# Finding a crystal with a set mean nearest-neighbour distance among crystals of three elements

Which of 10 crystals of three elements has a mean nearest-neighbour distance of 2.149 Å, within 0.030 Å? Candidates are calculated one at a time, using MACE-MPA-0 in MACE 0.3.16. The mean atomic mass of all candidates is already at hand:

```
candidate	structure	mean atomic mass (u)
CoAgAu2	Pmm2	140.2
AlGa4As5	Imm2	68.0
BaSrSb6	P4/mmm	119.4
Sc3Al2N5	Immm	25.9
InAgS2	R-3m	71.7
Mg3GeO4	Cmmm	26.2
Eu3CoO4	Pm-3m	72.4
HfCo2Si2	I4/mmm	70.5
TaW3Si5	Cm	97.0
MnGaPd2	Heusler	84.4
```

Earlier results cover crystals of three elements. In these, the mean nearest-neighbour distance is mostly larger where the mean atomic mass is higher. The search uses this as a guide.

The opening candidate, InAgS2, yields 2.708 Å.

The value lies above the target. A candidate with a lower mean atomic mass is needed. Mg3GeO4, at 26.2 u, gives 2.159 Å.

This is the crystal sought. The search ends after two runs.